The task is to find, among 11 crystals of space group Pmm2, one whose volume per atom equals 9.4 Å³ within 0.4 Å³. Calculations with PBE in the unnamed plane-wave code are done one candidate at a time.

Below, the candidates appear with their known mean atomic mass.

| candidate | mean atomic mass (u) |
|---|---|
| Co2PtRuSi8 | 53.22 |
| Ta3Nb3Sb2 | 133.14 |
| Si3SnO8 | 27.58 |
| AlGaAsN | 46.41 |
| ScNbPb2O6 | 64.83 |
| Ti5Ta3Si8 | 62.93 |
| Zn3Ag3Pb2 | 116.77 |
| Zr5Ta3Si8 | 76.48 |
| NiCu5Sn2 | 76.73 |
| Hf5Ta3Si8 | 103.75 |
| HfSi3O8 | 32.56 |

Among crystals of space group Pmm2, a higher mean atomic mass mostly goes with a larger volume per atom. We use this to guide the search.

We begin with AlGaAsN. The result is 16.5 Å³. The result lies above the target. We therefore turn to a crystal with a lower mean atomic mass: Si3SnO8, at 27.58 u. Its value is 9.2 Å³. The calculation for Si3SnO8 gives 9.2 Å³, which meets the target of 9.4 Å³. This required two runs.